I looked for the pressure at which KLaSn2O6 (P4/mmm) has a mean nearest-neighbour distance of 2.161 Å, allowing 0.002 Å either way, and used WC in SIESTA for every run. The settings are limited to 0, 2.5, 5, 7.5 and 10 GPa, so any run has to use one of them.

My first run was at 5 GPa. It gave 2.181 Å. The value so far is too high. Since pressure usually brings the atoms closer together, I moved to 7.5 GPa, which gave 2.171 Å. A straight line through the last two runs reaches the target at about 10.0 GPa. The nearest setting available is 10 GPa, and it gave 2.161 Å. Since this lies within the tolerance, no further runs were needed. The search took three runs in total.